We seek the pressure at which GaGe2SbTe5 (P3m1) has a mean nearest-neighbour distance of 2.8824 Å, to within 0.0020 Å, and determine it with LDA calculations in SIESTA. We are restricted to the settings 0, 1, 2, 3 and 4 GPa, since these are the only ones for which calculations can be run.

At 0 GPa, the starting point, the result is 2.9045 Å.

It helps here to recall that pressure usually brings the atoms closer together. The value obtained so far is too high, so the next run uses 2 GPa, on the side this indicates, and yields 2.8810 Å.

The target of 2.8824 Å is thus met within the tolerance, and the search ends.